Calculations with PET-OMat-S+D3(BJ) in UPET are used to find the share of Se replaced by Te at which Bi2Sb2Se3S3 (R3m) has a mean nearest-neighbour distance of 2.794 Å, within 0.004 Å. Only the settings 0, 16.7, 50, 83.3 and 100 % are available for runs.

A first run is made at 0 % and gives 2.783 Å.
50 % was chosen next and gave 2.806 Å. It was selected because the first run, made at an extreme setting, gave a value that was too low, which leaves only the settings on one side.
A straight line through the last two runs reaches the target at about 24 %. The nearest available setting, 16.7 %, gives 2.792 Å.
With this, 2.794 Å is reached within the tolerance, and no further setting is tried.

The table below lists every run described above, in the order performed.

| share replaced (%) | mean nearest-neighbour distance (Å) |
|---|---|
| 0 | 2.783 |
| 50 | 2.806 |
| 16.7 | 2.792 |